The aim is to identify, among 9 crystals that contain cadmium, a crystal with a minimum direct gap of 2.0 eV within 0.1 eV, calculating the minimum direct gap of one candidate after another with PBE in GPAW 26.7.0. Atomic positions and cells were taken from a prior relaxation with PBEsol. What is known beforehand is the mean atomic mass of each candidate, as given below.

| candidate | mean atomic mass (u) |
|---|---|
| Cd6Te3SeS2 (P31m) | 100.03 |
| MgCd2Te3 (P3m1) | 105.32 |
| CdPbSe2O6 (Pm) | 57.35 |
| CdH2O2 (Cm) | 29.28 |
| Mg2Zn3CdTe6 (P3m1) | 93.56 |
| ZnCd6S7 (Cm) | 68.88 |
| MgCd2Se3 (Imm2) | 81.01 |
| CdGeP2 (I-42d) | 61.75 |
| Cd2As2O7 (C2/m) | 44.24 |

Earlier results for crystals that contain cadmium point to a tendency for the minimum direct gap to be smaller when the mean atomic mass is higher, and the search makes use of this.

First to be calculated is ZnCd6S7, which comes out at 1.2 eV. To bring the result up, a crystal with a lower mean atomic mass is needed, and Cd2As2O7, with a mean atomic mass of 44.24 u, gives 2.0 eV. The value is close enough to the target of 2.0 eV, so the search ends with this crystal.